**Protocol: the strain along [100] under uniaxial stress needed for a target mean nearest-neighbour distance of Al2In4Sb3P3 (Cm)**

Using UPET with PET-OMat-S, I determine at which strain along [100] under uniaxial stress the mean nearest-neighbour distance of Al2In4Sb3P3 (Cm) is 2.5985 Å, to within 0.0007 Å. I can run the calculations only at the following settings: 0, +1.2, +2.4 and +3.6 %.

I start at +3.6 %. The result is 2.6074 Å. So far the value is too high. It is known that stretching a crystal usually moves its atoms apart. I therefore choose +2.4 % as the next setting and obtain 2.6029 Å. I estimate the target at about +1.2 % with a straight line through the previous two runs. Running at +1.2 %, the nearest setting, I obtain 2.5981 Å. The result lies within the tolerance. I end the search after three runs.